This search covers 12 films that contain indium. The target is an ionisation energy of 5.194 eV, within 0.050 eV, and each candidate gets its own r2SCAN run in the unnamed code.

Earlier calculations provide the following values of band gap for the candidates.

```
candidate           crystal structure    film  band gap (eV)
AlGa2In2P5(010)                    Cm   7.9 Å           1.62
GaIn2As3(11-20)                  P3m1   6.4 Å           0.70
AlInSbAs(11-20)                  P3m1  10.8 Å           1.23
AlGaInP3(010)                    Imm2   9.9 Å           1.26
InCdSbS(11-20)                    R3m   8.8 Å           1.52
AlIn4Sb3As2(11-20)                R3m   9.0 Å           1.14
GaInSbAs(11-20)                   R3m   4.4 Å           1.63
GaIn4Sb5(100)                   I-4m2   4.6 Å           0.99
In3BiS6(010)                   P2_1/m   7.7 Å           1.65
In2CO(11-20)                     P3m1   3.7 Å           0.54
GaInS3(11-20)                     R3c   6.4 Å           1.61
ScInCu2O4(11-20)                P-3m1   6.5 Å           0.84
```

We use a trend from earlier results for films that contain indium: where the band gap is larger, the ionisation energy is mostly higher.

For GaIn4Sb5(100), the first candidate, the ionisation energy is 4.974 eV.

This is too low, so we pick a crystal with a larger band gap: AlIn4Sb3As2(11-20), at 1.14 eV. It gives 4.981 eV.

The value is below the target. We move to a larger band gap and try AlGaInP3(010) (1.26 eV), which gives 5.551 eV.

From the last two results, a straight line gives about 1.18 eV for the band gap. We take AlInSbAs(11-20) (1.23 eV) and get 5.209 eV.

That matches 5.194 eV. The search ends after four runs.